We search 13 crystals that contain aluminium for an estimated Vickers hardness of 4.63 GPa, within 0.10 GPa. Candidates are calculated one by one with PBEsol in VASP. Earlier calculations give the volume per atom of each candidate:

```
candidate          volume per atom (Å³)
AlIn2Sb3 (P3m1)                  32.780
AlGa2AsN2 (Imm2)                 14.215
AlGa2InSb4 (P3m1)                30.266
Al2SbP (R3m)                     24.627
AlGa2Sb3 (P3m1)                  28.809
AlGaSbAs (Cm)                    25.775
AlIn2As2N (I-4m2)                21.665
Al2InAsP2 (Imm2)                 22.785
Ga3AlAs4 (R3m)                   22.747
Al2GaInSb4 (R3m)                 30.415
AlGa4Sb5 (I-4m2)                 28.740
AlIn4P5 (R3m)                    24.352
Al2InSbP2 (Cm)                   24.625
```

Among crystals that contain aluminium, those with a larger volume per atom mostly have a lower estimated Vickers hardness, according to earlier results. The search follows this.

We start with Al2InSbP2, which gives 5.27 GPa.

That is too high. So we take a crystal with a larger volume per atom: AlGaSbAs, at 25.775 Å³. It gives 4.99 GPa.

With a straight line through the last two results, we expect the target near a volume per atom of 27.254 Å³. We take AlGa4Sb5 (28.740 Å³) and get 4.64 GPa.

The target was 4.63 GPa, and this crystal meets it. We stop after three runs.